Among 9 crystals of space group Pm that contain carbon, one with a density of 4.265 g/cm³ is sought. The tolerance is 0.200 g/cm³. Candidates are calculated one after the other with PET-OMAD-S in UPET 0.3.1.

Each candidate's mean atomic mass is given in the following table.

| candidate | mean atomic mass (u) |
|---|---|
| Si5Ge4SnC2 | 48 |
| Ta4Ge3C | 119 |
| Zr3Si5Ge4C4 | 47 |
| Zr5Hf3C2N6 | 69 |
| Ge5Sn2C | 77 |
| Si12Ge3C | 35 |
| ZrHfCN | 74 |
| ScRh6Te2C2 | 86 |
| ZrSi5Ge3C3 | 40 |

Among crystals of space group Pm that contain carbon, a higher mean atomic mass mostly goes with a higher density. Earlier results show this. The choice of candidate follows from it.

The search starts with Si12Ge3C. The result is 3.094 g/cm³. The result is below the target. So a crystal with a higher mean atomic mass comes next: Zr3Si5Ge4C4, at 47 u. It yields 5.275 g/cm³. The last two results suggest, on a straight line, a mean atomic mass of about 41 u. The nearest candidate still open is ZrSi5Ge3C3 (40 u). Its result is 4.387 g/cm³. This is the crystal sought. The search is complete.